**Search over biaxial strain in the (10-10) plane for a target density of HfSiC2 (P6_3mc)**

Target: a density of 7.20 g/cm³ (within 0.01 g/cm³) for HfSiC2 (P6_3mc). The biaxial strain in the (10-10) plane is varied and each setting is calculated with r2SCAN in the unnamed plane-wave code. The entries for this crystal cover 0, +0.5, +1 and +1.5 % and no other settings.

A first calculation at 0 % yields 7.29 g/cm³.

The current result is too high, and stretching a crystal usually lowers its density. The search therefore moves to +1 %. This gives 7.20 g/cm³. This value is close enough to 7.20 g/cm³, so no further runs are needed. Total: two runs.